## The formation energy of crystals of space group Pm: a targeted search

Which of 13 crystals of space group Pm has a formation energy of -1.058 eV/atom, within 0.100 eV/atom? We answer this by calculating one candidate at a time with SevenNet-l3i5+D3(BJ) in SevenNet 0.13.0. Previous calculations provide the volume per atom of all candidates, and we summarise them in the table that follows.

| candidate | volume per atom (Å³) |
|---|---|
| CsNaH2O2 | 18.005 |
| BiSb3Te4Se2 | 29.872 |
| RbNaH2O2 | 15.818 |
| Ba2SrPbI2Cl2F4 | 25.183 |
| Bi4SeS5 | 25.628 |
| ScTaS6 | 18.845 |
| La2LuYO6 | 14.567 |
| InBi2SbTe4S2 | 28.951 |
| WMo3S8 | 17.303 |
| Zr2SiGeO8 | 10.874 |
| MgCd3O4 | 15.441 |
| GeSn2N4 | 15.134 |
| KNaH2O2 | 13.270 |

Among crystals of space group Pm, a larger volume per atom mostly goes with a higher formation energy, as earlier results show. We use this to choose which candidate to calculate.

We start with Zr2SiGeO8 and obtain a formation energy of -2.665 eV/atom. We are below the target and go to a larger volume per atom: the calculation for CsNaH2O2, with a volume per atom of 18.005 Å³, yields -1.299 eV/atom. Linear estimate from the last two points: a volume per atom of about 19.263 Å³. The closest remaining candidate is ScTaS6, at 18.845 Å³, and it yields -1.134 eV/atom. This value matches the target of -1.058 eV/atom, so the crystal is the one sought, and we stop here.